Search log for AuRuGe2 (Pmn2_1): which biaxial strain in the (100) plane gives a volume per atom of 16.421 Å³, with a tolerance of 0.003 Å³? Each point is a PBEsol calculation in SIESTA. Of all possible settings, only -2, -1, 0, +1 and +2 % can be used in a run.

Starting point −2 % yields 16.248 Å³.

Result too low at this point. It is known that stretching a crystal usually gives it more volume. Following that, −1 % was tried and gave 16.336 Å³.

Fitting a straight line to the last pair of runs points to about 0.0 %. At 0 %, the nearest setting on offer, the result is 16.393 Å³.

Right direction, too short a step. Moving on to +2 % gives 16.431 Å³.

The target lies between the results at 0 % and +2 %, so the next run is at +1 %, between the two. It gives 16.423 Å³.

Close enough to 16.421 Å³. Done after five runs.